You wanted to know what share of In replaced by Al brings the density of GaIn3Te2Se2 (C2) to 5.673 g/cm³, give or take 0.070 g/cm³. I ran PBEsol calculations in VASP to find out. Bear in mind that the only settings available for runs are 0, 33.3, 66.7 and 100 %.

The first run, at 66.7 %, gave 5.246 g/cm³.

This falls short of the target. With only one point it is unclear in which direction to move, so the next run was at 100 %, which gave 4.827 g/cm³.

A linear estimate from the last two points puts the target at roughly 33 %, so the next run was at 33.3 %, the closest available setting, giving 5.705 g/cm³.

That falls within the tolerance, so no further runs were needed.

In case it's useful, here is the full set of runs, in the order they were done.

| share replaced (%) | density (g/cm³) |
|---|---|
| 66.7 | 5.246 |
| 100 | 4.827 |
| 33.3 | 5.705 |